Target: a formation energy of −0.321 eV/atom, within 0.060 eV/atom. Candidates: 14 crystals that contain titanium. Method: PET-OMat-S in UPET, one calculation per candidate. Earlier calculations already give the mean nearest-neighbour distance of each candidate:

| candidate | structure | mean nearest-neighbour distance (Å) |
|---|---|---|
| Zr2Ti2CN3 | R3m | 2.20 |
| TiNbAsC | R3m | 2.32 |
| HfTiSi2 | Pmn2_1 | 2.53 |
| YTiFe4 | F-43m | 2.62 |
| Ti2NbVCr2N6 | P3m1 | 2.09 |
| ZrTiS4 | P2_12_12 | 2.39 |
| Ti5TaC6 | C2/m | 2.17 |
| Zr3TiAl3Si | Pm | 2.84 |
| Ti3Sb | P6_3/mmc | 2.88 |
| TiMo5 | P2/m | 2.72 |
| HfTi2CN2 | Immm | 2.18 |
| ZrTiCrC | P-6m2 | 2.35 |
| HfTi6C7 | R-3m | 2.19 |
| TiCu | P4/nmm | 2.60 |

The choice is guided by a trend seen earlier for crystals that contain titanium: those with a larger mean nearest-neighbour distance tend to have a higher formation energy.

1. The search opens with Zr3TiAl3Si, and the result is −0.449 eV/atom.
2. Since the value falls short, we turn to Ti3Sb, with a larger mean nearest-neighbour distance of 2.88 Å. The result is −0.351 eV/atom.

That is a match, which ends the search after two runs.